This section describes a search among 11 crystals of space group Cm for one whose density equals 7.93 g/cm³, within 0.20 g/cm³. Each candidate is calculated individually with rVV10 in the unnamed plane-wave code. Each candidate is listed below together with its mean atomic mass, which is already known.

```
candidate   mean atomic mass (u)
HfVPd3Se10                 89.23
Sb6Te4Se4S                105.93
Bi3SbTe6                  151.43
HfVPd3S10                  57.95
NbWTe4                    131.19
SnPbO2                     89.48
Ga2B4AsN5                  27.30
W2Te3Se                   138.24
AlB2SbN2                   33.06
Ga2AsI                     85.32
HfVPd3Te10                121.65
```

For crystals of space group Cm, previous results indicate that the density is mostly higher where the mean atomic mass is higher. The next candidate is chosen on this basis.

For Ga2B4AsN5, the first crystal considered, the calculation gives 3.37 g/cm³.

The value lies below the target. The search therefore moves to NbWTe4, whose mean atomic mass of 131.19 u is higher, and obtains 8.02 g/cm³.

This is the crystal that was sought, and the search concludes here.